Search for a chosen density of states near the Fermi level among films that contain iron

Calculations with PBE in Quantum ESPRESSO 7.5 search 11 films that contain iron for a density of states near the Fermi level of 1.03 states/eV per atom, within 0.02 states/eV per atom. One candidate is calculated at a time. The table lists the candidates with their mean nearest-neighbour distance. The values come from earlier calculations.

| candidate | crystal structure | film | mean nearest-neighbour distance (Å) |
|---|---|---|---|
| Nb5Fe2(001) | – | 12 Å, Fe at the surface | 2.7162 |
| MnFeCoPt(110) | P4mm | 4.1 Å | 2.4479 |
| Fe2CoPd(110) | P4/mmm | 5.8 Å | 2.4684 |
| TiFeS2(10-10) | P-3m1 | 8.7 Å | 2.3458 |
| FeCo2(0001) | CdI2 type | 6.2 Å | 2.4886 |
| FeNi(110) | P4/mmm | 5.3 Å | 2.4813 |
| FeCoB2(100) | Pmn2_1 | 9.0 Å | 1.9325 |
| FePd(11-20) | R-3m | 6.8 Å | 2.5807 |
| Fe3CoPd(0001) | – | 8 Å, Pd at the surface | 2.4393 |
| FeCo(010) | P2_1/m | 8.0 Å | 2.3966 |
| FeCo3(110) | P4/mmm | 7.1 Å | 2.4571 |

Earlier results for films that contain iron suggest a rule. A larger mean nearest-neighbour distance mostly comes with a higher density of states near the Fermi level. Candidates were chosen with this in mind.

The first candidate is TiFeS2(10-10). Its density of states near the Fermi level is 0.83 states/eV per atom. The value is too low. The search moves to a larger mean nearest-neighbour distance. FeNi(110), with 2.4813 Å, gives 1.02 states/eV per atom. This is the crystal that was looked for. No further crystals were checked.